**Selection of a crystal from crystals that contain hafnium by its volume per atom**

Among 10 crystals that contain hafnium, one with a volume per atom of 11.40 Å³ (within 0.30 Å³) is sought. Candidates are calculated one after the other with PET-MAD-S 1.6 in UPET.

Already known for each candidate is the mean atomic mass, as listed here:

```
candidate	structure	mean atomic mass (u)
HfTaAlC	P-3m1	99.61
Hf3Sb2S3	P-62m	109.40
Hf2CN	P4/mmm	95.75
HfSi5C6	P3m1	32.58
ZrHfO4	P2/c	55.62
Ba2HfNbO6	P4/mmm	64.21
HfNb3N4	C2/m	64.15
Hf3Ti4N7	R-3m	58.93
ZrHfB4	Immm	52.16
HfS	rock salt	105.28
```

Previous results on crystals that contain hafnium were used as a guide. For these, a higher mean atomic mass has mostly been accompanied by a larger volume per atom.

Starting with Hf3Sb2S3, a value of 23.28 Å³ is found. To bring the result down, HfSi5C6 was tried, having a lower mean atomic mass of 32.58 u. It gives 11.25 Å³. This is therefore the crystal that was being looked for, with the target of 11.40 Å³ met within tolerance.